We look for an effective hole mass of 1.17 mₑ, within 0.04 mₑ, among 10 crystals with the rock-salt structure, calculating one candidate at a time with r2SCAN in Quantum ESPRESSO. The crystal structures were relaxed beforehand with another method, PBEsol.

The table below lists the band gap of every candidate, taken from earlier calculations.

\begin{tabular}{lr}
\hline
candidate & band gap (eV) \\
\hline
CsI & 4.556 \\
RbBr & 4.846 \\
SrS & 2.889 \\
SrO & 3.821 \\
NaI & 4.528 \\
RbI & 4.493 \\
CsF & 6.185 \\
CaS & 2.807 \\
MgS & 3.554 \\
BaS & 2.544 \\
\hline
\end{tabular}

Earlier results show a rule for crystals with the rock-salt structure: if the band gap is larger, the effective hole mass is mostly larger too. The choice follows this rule. The calculation for SrO, the first candidate, gives 0.88 mₑ. Since the value is too low, the next candidate has a larger band gap: CsI with 4.556 eV, giving 1.27 mₑ. Draw a straight line through the last two results: it reaches the target at a band gap of about 4.368 eV. Among those left, RbI with 4.493 eV is nearest. Its result is 1.18 mₑ. That is close enough to the target of 1.17 mₑ, so this crystal is the answer.